## Search for a target band gap among crystals that contain oxygen

Which of 14 crystals that contain oxygen has a band gap of 3.5 eV, within 0.1 eV? The band gap is calculated for one candidate at a time with TM in VASP. Before these calculations, the structures were relaxed with HSE06.

For each candidate the mean atomic mass is known beforehand:

```
candidate  structure  mean atomic mass (u)
MgZrO3          Imma                    33
SrTa2O6        P-31m                    61
Ba2SO          P-3m1                    81
CaO2            C2/c                    24
PbZrO3          Imma                    69
SrZrO3          Imma                    45
ScZrTaO6      P4_2nm                    46
Bi2TeO2       I4/mmm                   116
SiO2          C222_1                    20
GaBiTeO6        P312                    56
ZrTi2SiO8       Cmmm                    29
Ta2O5           C2/c                    63
Ba2SO             Cc                    81
NbGaO4          P2/c                    38
```

Among crystals that contain oxygen, a higher mean atomic mass has mostly gone with a smaller band gap in earlier results. The choice of candidates follows this rule.

1. MgZrO3 is taken first and gives 3.3 eV.
2. To raise the result, ZrTi2SiO8, with a lower mean atomic mass of 29 u, is calculated next: 2.0 eV.
3. The result for ZrTi2SiO8 moved away from the target, against the rule of thumb, so mean atomic mass is not the only factor. Since the value is too low, SiO2 follows, with its lower mean atomic mass of 20 u. The result is 5.5 eV.
4. A straight line through the last two results puts the target at a mean atomic mass of about 25 u. Of those left, CaO2 comes nearest (24 u) and gives 3.5 eV.

It is thus the crystal sought, found after four runs.